**Tuning the lattice parameter a of AlFeCo2 (Heusler) through the share of Al replaced by In**

We searched for the share of Al replaced by In that gave AlFeCo2 (Heusler) a lattice parameter a of 4.2059 Å, within 0.0100 Å. The calculations used r2SCAN in the unnamed plane-wave code. The available settings were 0, 33.3, 66.7 and 100 %. No others could be used.

First we tried 33.3 %. That gave 4.0613 Å. This was too low. With one run only, the direction was unknown. A run at 0 % gave 4.0003 Å. The step led away from the target. On the other side, at 100 %, we got 4.2000 Å. With 4.2000 Å at 100 %, the target was met. In total we made three runs.